### Lattice parameter c of BaPd2P2 (P4/mmm) as a function of pressure

This entry determines the pressure at which the lattice parameter c of BaPd2P2 (P4/mmm) reaches 5.6488 Å, within 0.0040 Å, using PBE calculations in Quantum ESPRESSO 7.5. Calculations are available only at the following settings: 0, 0.5, 1 and 2 GPa.

The first run, at 0 GPa, gives 5.6967 Å. The value so far is too high. Since pressure usually shortens the lattice parameters, the next setting is 1 GPa, on the side this points to. It gives 5.6514 Å. That result meets the target of 5.6488 Å within the tolerance, so no further runs are needed.